This entry searches 8 crystals that contain potassium for one with a band gap of 6.10 eV, within 0.20 eV. Candidates are calculated one by one with LDA in CP2K. The crystal structures come from an earlier relaxation with r2SCAN.

The mean atomic mass is known for all candidates and is given here.

```
candidate         structure  mean atomic mass (u)
KCaF3      cubic perovskite                    27
K2SnF6                Fm-3m                    35
RbKIBr               P4/mmm                    83
KCd4As3                R-3m                    89
KNi2Sb2P2              Immm                    66
KCrS2                  R-3m                    39
K2CaMgF6              Fm-3m                    26
K2Na2IClO              I4mm                    43
```

For crystals that contain potassium, earlier results indicate that the band gap is mostly smaller where the mean atomic mass is higher. The search uses this to decide which candidate to try. First candidate: KCrS2, with 0.96 eV. Too low. Next is a crystal with a lower mean atomic mass, K2CaMgF6 at 26 u. Result: 6.56 eV. A linear estimate from the last two results gives a mean atomic mass of about 27 u. The nearest candidate left is KCaF3 (27 u). Result: 6.04 eV. This crystal meets the target. Done.